The target is a Debye temperature of 187 K, with a tolerance of 10 K, among 10 crystals of space group F-43m. Each candidate is calculated separately with PET-OMat-S in UPET.

For each candidate, the mean nearest-neighbour distance from earlier calculations is as follows.

```
candidate   mean nearest-neighbour distance (Å)
LiNdMgHg                                  3.159
LiInCdNi                                  2.762
MgCo4NiO8                                 1.930
Cr4GeS8                                   2.241
Ga7InSb8                                  2.704
ZrHfNb4                                   2.936
Co4WMo                                    2.468
AlW4S8                                    2.334
ZrTiIrMo                                  2.786
CsRbAl2Cl6                                2.693
```

For crystals of space group F-43m, earlier results link a larger mean nearest-neighbour distance to a lower Debye temperature in most cases. This is used to pick the next candidate.

The search begins with AlW4S8, which gives 302 K. That is too high, so the next pick has a larger mean nearest-neighbour distance: CsRbAl2Cl6, with 2.693 Å. It gives 192 K. With 192 K, CsRbAl2Cl6 meets the target, reached in two runs.